Reaching a chosen maximum zone-centre phonon frequency without LO shift in Si3Sn (P-3m1) by adjusting the biaxial strain in the (10-10) plane

This work finds, by PET-OMat-S calculations with UPET, the biaxial strain in the (10-10) plane for which the maximum zone-centre phonon frequency without LO shift of Si3Sn (P-3m1) equals 464.09 cm⁻¹ to within 0.60 cm⁻¹. Runs are available at -1.5, -1, -0.5 and 0 % and at no intermediate values.

The first run, at 0 %, gives 459.15 cm⁻¹. Here the first setting, taken from one end of the range, gave too low a result. Consequently, the search moves to -1 %, which gives 467.83 cm⁻¹.

The linear estimate from the last two runs is about -0.57 %. At -0.5 %, nearest to it, the result is 463.80 cm⁻¹. This value is within the tolerance, and the search stops here after three runs.

In order of execution, the calculations discussed above are as follows.

```
strain (%)  max. phonon at Γ, no LO shift (cm⁻¹)
0                                         459.15
-1                                        467.83
-0.5                                      463.80
```